A crystal with a band gap of 0.7 eV, within a tolerance of 0.1 eV, is sought among 12 crystals of space group Cc. Calculations are performed one crystal at a time, with PBEsol in GPAW.

The table below lists the candidates together with their mean atomic mass, which is available beforehand.

```
candidate   mean atomic mass (u)
PtGeO3                      63.1
Na4SnO3                     32.3
Na4GeO3                     26.6
InAuS3                      81.6
AlB2N3                      15.1
GeAs2CO                     50.1
Hf2N2O                      80.2
TaNb2P3                     76.6
Na4PbO3                     43.4
In2Ag2GeS6                  64.6
BaPBr                       82.7
LiPSe2                      49.0
```

The choice of candidates is guided by earlier results for crystals of space group Cc, in which a higher mean atomic mass mostly goes with a smaller band gap. The search begins with TaNb2P3, giving 0.0 eV. Being below the target, the result points to a lower mean atomic mass. For PtGeO3 (mean atomic mass 63.1 u), the calculation gave 0.4 eV. Joining the last two results by a straight line, the target corresponds to a mean atomic mass of approximately 53.0 u. The calculation for GeAs2CO, the nearest remaining candidate at 50.1 u, gave 0.7 eV. The target of 0.7 eV is thereby met within the tolerance, and this crystal is identified as the one sought.